For AlAgS2 (P3m1), we search for the share of S replaced by Se that gives a maximum gap near the Fermi level of 2.25 eV, within 0.03 eV. Each run uses r2SCAN+rVV10 in the unnamed plane-wave code. The workflow accepts only 0, 5.56, 12.5 and 25 % as settings, so the answer has to come from this list.

The first run, at 12.5 %, gives 2.04 eV. The value is too low. With only one run we cannot tell the direction, so a second run at 0 % follows and gives 2.32 eV.

From the last two runs, a linear estimate gives about 3.1 %. The nearest setting we can use is 5.56 %, and it gives 2.24 eV. This meets the target of 2.25 eV within the tolerance, which ends the search after three runs.